# Search over pressure for a target volume per atom in TiTaRu2 (P4/mmm)

We looked for the pressure at which TiTaRu2 (P4/mmm) has a volume per atom of 14.951 Å³, to within 0.020 Å³, using MACE-MPA-0 in MACE 0.3.16. Calculations could be set up at 0, 2, 4 and 8 GPa and at no other settings.

The search began at 2 GPa. The result was 15.021 Å³. Because pressure lowers the volume per atom and the last result was too high, the next setting followed directly: 4 GPa. Its run gave 14.898 Å³. The search ended without a match. The target of 14.951 Å³ lay between the results for 2 GPa and 4 GPa, which are adjacent settings, yet both missed the tolerance. 4 GPa came closest at 14.898 Å³. Linear interpolation put the target at about 3.1 GPa.